## Target band gap in crystals that contain sulfur: a candidate search

Which of 11 crystals that contain sulfur has a band gap of 1.207 eV, within 0.020 eV? This was determined by calculating the band gap of one candidate at a time in PySCF with B3PW91. All structures were relaxed with PBE+D3(BJ) before these calculations were carried out. Already known for each candidate is the mean atomic mass, as listed here:

```
candidate	structure	mean atomic mass (u)
WMoS4	P-6m2	68.01
GeS2	I-42d	45.58
BiSbS3	R3m	85.38
MoSeS	P6_3mc	68.99
SnSeS	P6_3mc	76.58
ZrSeS	P3m1	67.42
Al4Te2SeS	P3m1	59.27
WMoSe2S2	P-6m2	83.64
WSeS	P6_3mc	98.29
SnSeS	P2_1/m	76.58
WS2	P6_3/mmc	82.65
```

Previous results on crystals that contain sulfur were used as a guide. For these, a higher mean atomic mass has mostly been accompanied by a smaller band gap.

MoSeS was calculated first and gives 1.640 eV. To bring the result down, SnSeS (P6_3mc) was tried, having a higher mean atomic mass of 76.58 u. It gives 1.621 eV. As the result is above the target, BiSbS3 was chosen next for its higher mean atomic mass (85.38 u). This gives 1.204 eV. The result lies within tolerance, so this is the crystal being searched for.